The question was at which thickness of a film with (110) faces the minimum direct gap of InAgSe2 (I-42d) reached 1.804 eV, within 0.050 eV. It was answered with LAK calculations in VASP 6.6.1. The geometries used here came from an earlier relaxation with PBE. Runs were available for 4.4, 6.6, 8.8 and 10.9 Å, and only for these.

The search began at 8.8 Å, which gave 1.482 eV. Too low so far. The direction could not be told from one run, so a run at 10.9 Å was added, which gave 1.397 eV. Going the other way, the next run at 6.6 Å gave 1.771 eV. This was within the tolerance, and the search ended after three runs.

The following table records every run in the order it was made.

| thickness (Å) | minimum direct gap (eV) |
|---|---|
| 8.8 | 1.482 |
| 10.9 | 1.397 |
| 6.6 | 1.771 |